Finding the share of Y replaced by Ga that gives YCuO2 (P6_3/mmc) its desired lattice parameter c

At which share of Y replaced by Ga does the lattice parameter c of YCuO2 (P6_3/mmc) reach 11.4636 Å, within 0.0020 Å? Calculations with r2SCAN in VASP 6.6.1 are used to answer this question. Within this study, a crystal can be computed at 0, 25, 50, 75 and 100 % only.

The first run, at 25 %, gives 11.3781 Å. The value falls short of the target. Since one point alone gives no direction, a further run follows at 50 %, yielding 11.3829 Å.

The change was in the right sense but too small, and the search proceeds further, to 75 %, where the result is 11.4577 Å. Direction correct, distance too short: the next run goes on to 100 % and gives 11.4631 Å. This meets the target within the tolerance, and four runs were needed in all.